**Which of the crystals that contain magnesium has the wanted band gap**

Which of 10 crystals that contain magnesium has a band gap of 1.2 eV, within 0.2 eV? The band gap is calculated for one candidate at a time, with PBE+D3(BJ) in ABINIT 10.8.3. The structures come from an earlier relaxation with PBE.

Known values of the mean atomic mass for all candidates:

```
candidate           mean atomic mass (u)
Mg2HgTe2Se (I-4m2)                 97.23
MgCdSn2O6 (R3)                     47.01
MgZn2S3 (P3m1)                     41.87
MgZnO2 (P4/mmm)                    30.42
MgSiO3 (C2/c)                      20.08
MgZn2Te3 (P3m1)                    89.64
MgO (rock salt)                    20.15
Ca2Mg4Bi3As (Cm)                   87.92
MgZn2O3 (P3m1)                     33.84
MgZnO2 (P3m1)                      30.42
```

Earlier results for crystals that contain magnesium help here. In these, the band gap is mostly smaller when the mean atomic mass is higher.

Start with MgZnO2 (P4/mmm). The result is 1.5 eV.

The result is above the target. We pick a crystal with a higher mean atomic mass. This is MgZn2O3, at 33.84 u. It gives 1.3 eV.

This crystal matches the target. The search ends.